The question here is what biaxial strain in the (001) plane brings the mean nearest-neighbour distance of Ti3IrSi4 (Pm) to 2.5075 Å, to within 0.0030 Å. Calculations with r2SCAN in VASP answer it. The settings we could run are -1.6, -0.8, 0, +0.8 and +1.6 %. Nothing in between was computed.

Run 1 at 0 % comes out at 2.4758 Å. Stretching a crystal usually moves its atoms apart. Given that the value is too low, +0.8 % is the sensible next setting, and it gives 2.4918 Å. The last two runs, joined by a straight line, hit the target at roughly +1.58 %. +1.6 % is the nearest setting I can use, and it gives 2.5066 Å. This one is inside the tolerance, and the search ends with three runs.